Selection of a crystal by band gap from crystals that contain tantalum

We sought, among 12 crystals that contain tantalum, a crystal with a band gap of 3.917 eV to within 0.200 eV. Candidates were calculated one after another with HSE06 using the unnamed code. The crystal structures had previously been relaxed with PBE.

The following table gives the known mean atomic mass of each candidate.

```
candidate           mean atomic mass (u)
TaCu3S4 (P-43m)                     62.5
K2TaAsO6 (Fm-3m)                    43.0
ScTaPb2O6 (Amm2)                    73.6
TaN (WC type)                       97.5
KLiTa2O6 (R32)                      50.4
TaNbO4 (Cmmm)                       56.3
TaNbCN (Pmm2)                       75.0
LiTaO3 (Amm2)                       47.2
Sr4TaAlO8 (C2/m)                    49.0
Mg4Ta2O9 (P-3c1)                    40.2
Ba2TaSbO6 (P4/mmm)                  67.3
LaScTa2Se8 (Cm)                     98.1
```

Earlier results establish a tendency within crystals that contain tantalum: those with a higher mean atomic mass mostly have a smaller band gap. The candidates were chosen with this in mind. For TaCu3S4, the first candidate, the calculation yields 2.981 eV. To raise the result, we selected a crystal with a lower mean atomic mass: TaNbO4, at 56.3 u. Its calculation yields 0.000 eV. The value for TaNbO4 departs further from the target, against the expected trend, so the mean atomic mass evidently does not determine the outcome alone. Since the result is too low, Mg4Ta2O9, whose mean atomic mass is lower at 40.2 u, was calculated next, giving 5.896 eV. A straight line through the two most recent results meets the target at a mean atomic mass near 45.6 u. The nearest remaining candidate, LiTaO3 with 47.2 u, gives 4.169 eV. Linear estimation from the two most recent results points to a mean atomic mass of about 48.2 u. Among the remaining crystals, Sr4TaAlO8, with 49.0 u, is closest and gave 4.443 eV. The outcome for Sr4TaAlO8 does not follow the rule of thumb, suggesting that the mean atomic mass accounts for only part of the variation. Since the result is too high, KLiTa2O6, whose mean atomic mass is higher at 50.4 u, was calculated next, giving 3.928 eV. This agrees with the target of 3.917 eV within the tolerance, so this crystal is the one sought, identified after six runs.